**Selection by formation energy within crystals that contain lithium**

The task is to identify, among 15 crystals that contain lithium, one with a formation energy of −2.205 eV/atom within 0.100 eV/atom. Calculations with PBE in VASP 6.6.1 are carried out for one candidate at a time.

The table below records the volume per atom of the candidates, taken from earlier calculations.

```
candidate             volume per atom (Å³)
Na2LiAg2F5 (Imm2)                    13.47
LiYGe (P6_3mc)                       20.19
Li2NbSbO6 (Amm2)                     14.65
Cs4LiAgBi2 (Amm2)                    46.37
Li2CS3 (C2/m)                        19.60
LiMnC2O6 (R32)                       10.14
LiW (Pmma)                           16.10
RbLiTa2O6 (R3m)                      13.18
Na2LiAlF6 (Fm-3m)                    11.13
SrLi2HfGe2 (P-62m)                   20.39
Li5Sn7 (I4mm)                        22.81
Li2Ti (P6_3/mmc)                     17.13
Li2AuP (Cmcm)                        16.97
CaLiZr2Pt12 (I4/mmm)                 16.25
Li2O (Pn-3m)                         12.11
```

Within crystals that contain lithium, earlier results suggest that the formation energy is mostly higher where the volume per atom is larger. The candidates are chosen with this in mind.

The search started from Li2Ti, for which the calculated formation energy is 0.384 eV/atom. Because the result is too high, a candidate with a smaller volume per atom followed, namely Na2LiAlF6 with 11.13 Å³. The calculated value is −3.144 eV/atom. The last two results, taken on a straight line, point to a volume per atom of approximately 12.73 Å³. This is best matched among the remaining crystals by RbLiTa2O6, with 13.18 Å³. The result was −2.600 eV/atom. As the value is too low, the search moved to a larger volume per atom, taking CaLiZr2Pt12 (16.25 Å³). The outcome was −0.772 eV/atom. A straight line through the last two results places the target at a volume per atom of about 13.84 Å³. Of the remaining candidates, Na2LiAg2F5 comes nearest, at 13.47 Å³, and it gave −2.013 eV/atom. The search has concluded without a match. On the basis of the results so far and the rule that guided the search, the wanted crystal should have a volume per atom between 13.18 Å³ and 13.47 Å³, but none of the untried candidates falls in that interval. The closest result was that of Na2LiAg2F5, at −2.013 eV/atom.